C (diamond): finding the share of C replaced by Si that gives the wanted Debye temperature

This entry records a search over share of C replaced by Si for C (diamond). The target is a Debye temperature of 2190 K, within 80 K, and each run is a PBEsol calculation in VASP. The available runs cover 0, 12.5, 50, 87.5 and 100 % and nothing in between.

At 100 % the result is 625 K. My first run used a setting at one end of the available range, and the value came out too low. That left only the settings on one side. I ran 50 % next, and it gave 1147 K. That moved toward the target without reaching it. Next is 0 %, further on, which gives 2226 K. This result meets the target within the tolerance, and three runs were enough. Between the runs, the interpolated setting for exactly 2190 K is about 1.7 %.

For reference, here are all the runs from this entry, in the order they were made.

```
share replaced (%)	elastic Debye temperature (K)
100	625
50	1147
0	2226
```